### Worked solution: matching the mean nearest-neighbour distance of Cs2Se (P6_3/mmc) by choice of pressure

Question: for which pressure is the mean nearest-neighbour distance of Cs2Se (P6_3/mmc) equal to 3.6503 Å, within 0.0070 Å? I settle it with calculations at the PBE level in GPAW. Runs are only possible at 0, 0.5, 1 and 2 GPa.

The first run, at 1 GPa, gives 3.6147 Å. The result is too low. I know that pressure usually brings the atoms closer together, so the next setting is 0.5 GPa. It gives 3.6543 Å. This satisfies the tolerance, so no further run is needed.